# Picking a crystal by its band gap from among crystals that contain aluminium

Using r2SCAN in GPAW 26.7.0, I searched 15 crystals that contain aluminium for a band gap of 2.54 eV, within 0.07 eV, one calculation at a time.

The table below lists the mean nearest-neighbour distance for every candidate, taken from earlier calculations.

| candidate | mean nearest-neighbour distance (Å) |
|---|---|
| Al2Sn2O7 (C2/m) | 1.812 |
| Nb3Al2W3 (Pmm2) | 2.592 |
| Al2Ga2AsP3 (Pm) | 2.381 |
| AlNi (Cmcm) | 2.373 |
| AlGaInN3 (Imm2) | 1.970 |
| AlIr (R-3m) | 2.605 |
| Al8As7P (Cm) | 2.439 |
| AlGaIn2Se4 (I-42m) | 2.597 |
| MgAl2 (Cmmm) | 2.898 |
| Al2BiAs (P-4m2) | 2.565 |
| TiAlPt4 (F-43m) | 2.745 |
| TaNbAl6 (P4/nmm) | 2.713 |
| AlGaAsP (I2_12_12_1) | 2.396 |
| AlIn5As6 (Pmm2) | 2.576 |
| AlGa3Sb4 (P-43m) | 2.657 |

In earlier results for crystals that contain aluminium, a larger mean nearest-neighbour distance is mostly paired with a smaller band gap. I used that pattern to decide which candidate to try.

I started with AlIr, which gives 0.00 eV.

Falling short of the target, I turned to a crystal with a smaller mean nearest-neighbour distance, Al2Sn2O7 at 1.812 Å. It gives 2.55 eV.

So this is the crystal the search was meant to find.